## Locating a chosen maximum zone-centre phonon frequency without LO shift among crystals that contain arsenic

The goal is a crystal with a maximum zone-centre phonon frequency without LO shift of 328 cm⁻¹, within 4 cm⁻¹. The candidates are 12 crystals that contain arsenic. We compute them one after another with GFN1-xTB in tblite.

The table gives the volume per atom of the candidates, taken from earlier calculations.

```
candidate	structure	volume per atom (Å³)
Ga6SbAs5	Cm	24.9
In4As3P	Cm	27.6
In5As4N	I-4m2	25.1
Al5As4P	Imm2	21.6
Al4As3P	I-42m	21.5
In7SbAs2P4	Cm	27.9
Ga6As5N	P3m1	22.1
In8As3P5	Pm	27.1
Al3GaIn3As7	R3m	24.2
Al7As2P3N2	Cm	18.4
Ga3In3AsP5	P3m1	24.4
Al5GaAs3P3	P3m1	21.7
```

Among crystals that contain arsenic, those with a larger volume per atom mostly have a lower maximum zone-centre phonon frequency without LO shift, according to earlier results. The search uses this trend. The first candidate is In8As3P5. Its maximum zone-centre phonon frequency without LO shift comes out as 342 cm⁻¹. The result is too high. We therefore pick a crystal with a larger volume per atom: In4As3P, at 27.6 Å³. It gives 325 cm⁻¹. The search is complete after two runs, as this crystal meets the target within the tolerance.